**Locating a target value of electron affinity among films that contain oxygen**

Which of 12 films that contain oxygen has an electron affinity of 1.40 eV within 0.10 eV? To answer this, candidates were calculated one after another using HSE06@PBE as implemented in GPAW 26.7.0. Structural relaxation had been carried out with PBEsol before the present calculations.

The following table lists, for each candidate, the band gap established in earlier calculations.

| candidate | crystal structure | film | band gap (eV) |
|---|---|---|---|
| ZrO2(100) | P4_2/nmc | 5.4 Å | 4.43 |
| Al2Si2O7(001) | C2/c | 13.2 Å | 6.62 |
| GeO2(100) | rutile | 6.6 Å | 4.03 |
| AlAgO2(11-20) | R-3m | 8.6 Å | 2.79 |
| CaSeO4(001) | I4_1/a | 5.8 Å | 5.66 |
| SrLaGaO4(100) | I4mm | 9.6 Å | 4.10 |
| HfO2(001) | – | 8 Å, Hf at the surface | 4.77 |
| SnSO(001) | P2_13 | 8.6 Å | 1.59 |
| ZnO(10-10) | wurtzite | 5.6 Å | 2.99 |
| AlAsN2O(010) | Cc | 11.6 Å | 3.64 |
| Mg3ZnSn2O6(100) | – | 13 Å, Sn at the surface | 2.39 |
| HfSiO4(110) | I4_1/amd | 4.7 Å | 5.79 |

For films that contain oxygen, earlier calculations indicate that the electron affinity is mostly smaller where the band gap is larger. This relation informed the order in which candidates were examined.

The first candidate is SrLaGaO4(100), for which the electron affinity comes out at 1.52 eV. The value lies above the target. The next candidate, ZrO2(100), has a larger band gap of 4.43 eV and yields 1.45 eV. This crystal meets the requirement, and no further candidates were examined.